Target: a band gap of 0.590 eV ± 0.100 eV. Candidates: 11 crystals that contain aluminium. Method: PW91, VASP 6.6.1, one candidate per run. For each candidate, the mean nearest-neighbour distance is already available from previous calculations, as follows.

| candidate | structure | mean nearest-neighbour distance (Å) |
|---|---|---|
| Al4CuRu | P4/nmm | 2.523 |
| Ti3Al2W3C4 | P-3m1 | 2.235 |
| SrAl2B2Se7 | R32 | 2.138 |
| SrAl2B2S7 | R32 | 2.000 |
| Al3InO6 | R3 | 1.910 |
| TaAlO4 | P-4m2 | 1.920 |
| Sc2Al2InN5 | C2/m | 2.126 |
| AlN | rock salt | 2.034 |
| YScAl2N4 | Pmm2 | 2.112 |
| ScAl2InN4 | P-42m | 1.982 |
| Ga3AlAs4 | P-43m | 2.483 |

Earlier results for crystals that contain aluminium show that those with a larger mean nearest-neighbour distance mostly have a smaller band gap. This guides the choice of candidates.

Al4CuRu is calculated first, giving a band gap of 0.000 eV.

Below target. Next: Ga3AlAs4, smaller mean nearest-neighbour distance (2.483 Å). Result: 0.530 eV.

This crystal is therefore the one sought, and no further candidates are examined.